**Adjusting share of Ni replaced by Ir to set the entropy at 298 K of NiSi2 (fluorite)**

Calculations with PBEsol in VASP 6.6.1 were used to find the share of Ni replaced by Ir that brings the entropy at 298 K of NiSi2 (fluorite) to 24.88 J/(K·mol of atoms) within 0.20 J/(K·mol of atoms). Calculations are available only at 0, 25, 50 and 75 %.

At 50 %, the first calculation yields 23.36 J/(K·mol of atoms). The value is too low. To determine the direction of change, a second run at 0 % was made, which gives 21.63 J/(K·mol of atoms). Drawing a straight line through the last two points places the target at about 94 %. The run at 75 %, the nearest available setting, gives 24.96 J/(K·mol of atoms). This meets the target within the tolerance, so the search terminates.

The following table lists all runs in chronological order.

| share replaced (%) | entropy at 298 K (J/(K·mol of atoms)) |
|---|---|
| 50 | 23.36 |
| 0 | 21.63 |
| 75 | 24.96 |